This search looks for the strain along [110] under uniaxial stress that brings the density of Ba2ZrTiO6 (P4/mmm) to 5.949 g/cm³ (tolerance 0.006 g/cm³). Calculations use MACE-MPA-0+D3(BJ) in MACE. The available settings are limited to -1.2, 0, +1.2 and +2.4 %, and the answer must be sought among these.

First run at 0 %: 6.023 g/cm³.

The value so far is too high. Since stretching a crystal usually lowers its density, the next run uses +1.2 %, which gives 5.986 g/cm³.

Going by a linear estimate, about +2.4 %. The nearest setting is +2.4 %, giving 5.949 g/cm³.

That matches 5.949 g/cm³ within the tolerance. Search finished.

For the record, every run described so far is listed below in the order it was done.

\begin{tabular}{lr}
\hline
strain (\%) & density (g/cm³) \\
\hline
0 & 6.023 \\
1.2 & 5.986 \\
2.4 & 5.949 \\
\hline
\end{tabular}